Which of the crystals of four elements has the wanted Debye temperature

Target Debye temperature: 225.7 K, within 10.0 K. Candidates: 13 crystals of four elements. Calculated one by one, PET-OMat-S, UPET 0.3.1. Below is the volume per atom for every candidate, taken from earlier calculations.

| candidate | structure | volume per atom (Å³) |
|---|---|---|
| Ti2VCN2 | I4mm | 9.513 |
| Sc3Al3Ga2Ru | P-62m | 17.843 |
| LaEuV2O8 | I-4m2 | 15.213 |
| Al3GaB2P6 | P31m | 17.523 |
| Hf3Nb2Mo3N8 | Pm | 11.127 |
| MgScTlAg | F-43m | 21.022 |
| YTa3Mn3Ge6 | P6mm | 16.789 |
| CoPtSiGe | P2_1 | 13.793 |
| Zr2Hf2CN3 | R-3m | 12.151 |
| LuAlNiRe | F-43m | 15.940 |
| Al5CoNi3Ru | Amm2 | 12.291 |
| Hf2CrWN2 | P4mm | 12.631 |
| GaIn2SbAs2 | Imm2 | 29.686 |

Among crystals of four elements, earlier results link a larger volume per atom to a lower Debye temperature in most cases. The choice follows this. Run 1 is Hf2CrWN2. Its Debye temperature comes out at 451.2 K. The value is too high. With a larger volume per atom of 17.843 Å³, Sc3Al3Ga2Ru is next and gives 436.9 K. Over target, so larger volume per atom next. Candidate MgScTlAg, volume per atom 21.022 Å³. Result: 226.1 K. This crystal is the one we wanted. Search done after three runs.